At what biaxial strain in the (0001) plane does Ba2SO (R-3m) reach a minimum direct gap of 3.233 eV, within 0.009 eV? I worked it out with HSE06@PBE calculations in GPAW. All geometries had been relaxed with PBEsol before I ran these calculations. The only settings I can do runs at are -1, 0, +1 and +2 %.

My first run was at 0 %, which gives 3.175 eV. That falls short of the target. With only one run the direction is unknown, so I checked +1 %, which gives 3.236 eV. That is within the tolerance, so I stopped there. For exactly 3.233 eV, interpolation between the runs gives about +0.95 %.